Crystals that contain titanium: screening by electronic permittivity

Search among 9 crystals that contain titanium for an electronic permittivity of 4.0, tolerance 0.1. Each candidate run separately with r2SCAN+D3(BJ)-ATM in the unnamed plane-wave code.

Known from earlier runs: the band gap of each candidate. See the table.

| candidate | structure | band gap (eV) |
|---|---|---|
| HfTiO4 | I4_1md | 2.790 |
| ZrTiN2O | I4mm | 1.369 |
| Sr2TiO4 | I4/mmm | 2.437 |
| TiO2 | Fd-3m | 3.802 |
| Sr4TiSnO8 | C2/m | 3.685 |
| TiZnO3 | R-3 | 3.483 |
| Ti2N2O | I4/mmm | 0.986 |
| ZrTi3N4O2 | Amm2 | 1.061 |
| BaTiO3 | R3m | 2.804 |

Among crystals that contain titanium, earlier results link a larger band gap to a lower electronic permittivity in most cases. The choice follows this.

1. ZrTiN2O first. Result: 6.5.
2. Too high. Next comes TiZnO3, whose band gap is larger at 3.483 eV. Its result is 5.3.
3. The value is too high. With a larger band gap of 3.802 eV, TiO2 is next and gives 3.0.
4. From the last two results, a straight line points to a band gap of about 3.663 eV. Ran Sr4TiSnO8 (3.685 eV): 4.0.

This is the crystal we were looking for. The search ends.